The target is a minimum direct gap of 2.366 eV ± 0.006 eV for Tl3Br2Cl (P-6m2). The biaxial strain in the (0001) plane is varied and each setting is evaluated with rSCAN in GPAW. Crystal structures were relaxed beforehand with PBE. Calculations are available only at the following settings: -2.4, -1.2, 0, +1.2 and +2.4 %.

The first setting, +1.2 %, yields 2.397 eV.

Since the value is too high and its dependence on the setting is unknown, a second point at +2.4 % is calculated: 2.369 eV. With this result inside the tolerance, the search concludes after two runs.